We determine, through calculations with PET-MAD-S 1.6 in UPET, the pressure at which the lattice parameter b of CuRuWMo (Pmm2) equals 4.3430 Å within 0.0030 Å. Runs were possible at 0, 2.5, 5, 7.5 and 10 GPa and at no other settings, which limits the question to these points.

A first calculation at 0 GPa gives 4.3569 Å. The value so far was too high. Because pressure usually shortens the lattice parameters, the next run used 2.5 GPa, which gave 4.3436 Å. The value is therefore acceptable, and the search concludes after two runs in total.